## The substitution energy of magnesium-doped crystals: a screening for a target value

Out of 11 magnesium-doped crystals, one is sought whose substitution energy equals -1.1 eV within 0.1 eV. The substitution energy is computed candidate by candidate with MACE-MPA-0+D3(BJ) in MACE 0.3.16. The change in volume per atom of every candidate is known from earlier calculations. The following table collects these values.

\begin{tabular}{lrrr}
\hline
candidate & crystal structure & defect & change in volume (\%) \\
\hline
Al2In2Sb3As & Pmm2 & Mg-doped, cell of 32 atoms & -0.297 \\
MoSe2 & P6\_3/mmc & Mg-doped, cell of 24 atoms & 0.486 \\
Al2Ga4InSb7 & Cm & Mg-doped, cell of 28 atoms & 1.044 \\
TiZnO3 & C2/m & Mg-doped, cell of 30 atoms & -0.119 \\
Bi2Sb2Te5S & Cm & Mg-doped, cell of 30 atoms & -0.815 \\
Al2In3As5 & R3m & Mg-doped, cell of 40 atoms & -0.194 \\
Ga3InSb2As2 & P3m1 & Mg-doped, +1.6\% biaxial strain in the (0001) plane, cell of 32 atoms & 0.096 \\
LiO & P6\_3/mmc & Mg-doped, cell of 32 atoms & 1.238 \\
Al2GaInO6 & R3 & Mg-doped, cell of 40 atoms & 1.163 \\
GaBP2 & P3m1 & Mg-doped, cell of 36 atoms & -0.013 \\
Cd2TeSe & P3m1 & Mg-doped, cell of 32 atoms & -0.376 \\
\hline
\end{tabular}

The choice among candidates rests on a trend seen earlier for magnesium-doped crystals. There, a higher substitution energy mostly accompanies a larger change in volume per atom.

The calculation begins with Mg-doped GaBP2 and yields 0.3 eV.

This result is too high. A crystal with a smaller change in volume per atom is taken next. This is Mg-doped Bi2Sb2Te5S, with a change in volume per atom of -0.815 %, and it gives -1.1 eV.

With this result the sought crystal is found. The search is complete.